Among 17 crystals that contain tin, a crystal with an effective hole mass of 0.52 mₑ, within 0.07 mₑ, was sought. Candidates were calculated one after another with PBEsol in SIESTA 5.4.2.

Before the search, the minimum direct gap of every candidate was available from earlier work, and these values were tabulated as follows.

```
candidate            minimum direct gap (eV)
ZrSnPb2O6 (P4/mmm)                     2.329
KLiSnN2 (P-4m2)                        0.666
CsRbSn2Cl6 (P4/mmm)                    0.531
SnPbO3 (P4mm)                          1.588
Hf3SnO8 (P4/mmm)                       1.612
PtSn3Se2S6 (C2)                        0.779
TiSnS4 (I-4)                           1.067
Sc2SnPbO6 (R3)                         2.246
GaAuSnS4 (I-4)                         0.852
MoSnPbO6 (P312)                        0.696
Si2GeSnO8 (Immm)                       1.971
Ca2ZrSnS6 (P2_1/c)                     0.646
Si5SnC6 (P31m)                         2.290
SnC (P6_3mc)                           0.965
SnC2O6 (C2)                            3.210
HfSn3O8 (Cmmm)                         1.637
Si2GeSnSe8 (P2)                        1.228
```

Earlier results for crystals that contain tin showed that those with a larger minimum direct gap mostly had a larger effective hole mass, and this guided the choice of candidates.

The calculation for Si2GeSnO8, the first candidate, gave 1.34 mₑ. The value exceeded the target, and TiSnS4, whose minimum direct gap of 1.067 eV was smaller, was calculated next. It gave 0.73 mₑ. A linear estimate from the last two results put the target near a minimum direct gap of 0.756 eV. The closest remaining candidate was PtSn3Se2S6 (0.779 eV), which gave 0.96 mₑ. Against the rule of thumb, the result for PtSn3Se2S6 lay further from the target than before. The minimum direct gap therefore did not account for everything, and the search proceeded. Since the result was too high, the next candidate was chosen with a smaller minimum direct gap. This was CsRbSn2Cl6 (0.531 eV), which gave 0.06 mₑ. The last two results, joined by a straight line, pointed to a minimum direct gap of about 0.658 eV. The nearest remaining candidate, KLiSnN2 with 0.666 eV, gave 1.90 mₑ. As the result lay above the target, Ca2ZrSnS6 was taken next for its smaller minimum direct gap of 0.646 eV, and it gave 0.53 mₑ. It was thus the crystal the search had aimed at, and no further candidates were examined.